How a crystal with a target Young's modulus is picked out from crystals that contain silicon

The question is which of 14 crystals that contain silicon has a Young's modulus of 406.87 GPa, within 10.00 GPa. It is answered by calculating the Young's modulus of the candidates one by one, with LDA in CP2K.

Before the search is started, the known values of mean nearest-neighbour distance for the candidates are listed, taken from earlier calculations.

```
candidate,mean nearest-neighbour distance (Å)
Si2SnC (I-42d),2.0864
Ni3Si (Cu3Au type),2.4236
Si2SnC3 (I-4m2),1.9291
SiSnC2 (P3m1),1.9515
Si6GeSn5 (Cm),2.4375
MgSiP2 (I-42d),2.3081
Si7Sn (Pmm2),2.3571
MnSi2 (I4/mmm),2.3876
SiSn7 (P-43m),2.6689
Si4GeSn3 (P2),2.4541
SiC (P-6m2),1.7443
Si3Sn (C2/m),2.3826
Cu2HgSiTe4 (Ama2),2.5739
Si7Ge (Pm),2.3325
```

For crystals that contain silicon, the mean nearest-neighbour distance and the Young's modulus have mostly moved in opposite directions in earlier results: a larger mean nearest-neighbour distance went with a lower Young's modulus. The next candidate is chosen on this basis. The search is started with Si4GeSn3. Its Young's modulus comes out as 109.11 GPa. The result lies below the target. For this reason SiC is taken next, as its mean nearest-neighbour distance is smaller (1.7443 Å). A value of 400.56 GPa is obtained. This crystal is therefore the one that was looked for, and the search is complete.